Identification of a crystal with a given minimum direct gap among crystals that contain germanium

Among 13 crystals that contain germanium, we seek a crystal whose minimum direct gap equals 0.980 eV to within 0.100 eV. Candidates are calculated one after the other with r2SCAN+D3(BJ)-ATM, using the unnamed plane-wave code.

The mean nearest-neighbour distance of each candidate is known from earlier calculations and is listed in the following table.

```
candidate	structure	mean nearest-neighbour distance (Å)
Ti2SiGeO8	I-4m2	1.723
MgGeP2	I-42d	2.376
GeO2	Pbcn	1.863
CdGeO3	R-3	1.945
SiGeN2O	P2_1	1.690
SiGeO4	P2_1/c	1.780
Cu2GeS3	Cc	2.239
ZnGeO3	R-3	1.892
MgGeAs2	I-42d	2.473
MgGeN2	I-42d	1.919
MgGeN2	Pna2_1	1.906
ZrGeO4	P2/c	1.901
Zr2SiGeO8	I-4m2	1.756
```

In earlier results for crystals that contain germanium, the mean nearest-neighbour distance and the minimum direct gap mostly move in opposite directions, a larger mean nearest-neighbour distance corresponding to a smaller minimum direct gap. This trend directs the search.

Starting with MgGeN2 (I-42d), one obtains 3.240 eV. Being above the target, the result points to a crystal with a larger mean nearest-neighbour distance. For Cu2GeS3, with 2.239 Å, the calculation gives 0.480 eV. The value lies below the target. Choosing a smaller mean nearest-neighbour distance, the next candidate is CdGeO3 at 1.945 Å, giving 2.535 eV. The three runs made did not yield the wanted crystal. Its mean nearest-neighbour distance is expected to lie between 1.945 Å and 2.239 Å, an estimate based on the results so far and on the rule that directed the search. Every untried candidate lies outside this interval. The closest value obtained was 0.480 eV, for Cu2GeS3.